Among 15 crystals of space group I-4, the search looks for one with a band gap of 0.65 eV, within 0.10 eV. Each candidate is calculated separately with PBEsol in GPAW. Before these calculations, all structures had been relaxed with PBE. The known mean atomic mass of the candidates is as follows.

```
candidate   mean atomic mass (u)
Cu2HgSiSe4                    84
BaSrHfTiO6                    55
Si5GeN8                       23
Mg2SiSnN4                     31
ZnAg2SiSe4                    78
VInHg2As4                    108
BaSrHfSnO6                    62
GaPSe4                        69
VInCd2As4                     86
Zn4TeSe2S                     72
MgCu2PbTe4                   109
SrZrTiPbO6                    53
SiCO4                         17
Cu2HgSiS4                     61
MgSi2GeN4                     26
```

Earlier results for crystals of space group I-4 show that those with a higher mean atomic mass mostly have a smaller band gap. The search uses this to choose the next candidate.

First calculated is GaPSe4. Its band gap comes out as 1.41 eV. The result is too high, so the next candidate has a higher mean atomic mass: ZnAg2SiSe4, with 78 u. It gives 0.66 eV. That is within the tolerance, which ends the search with this crystal.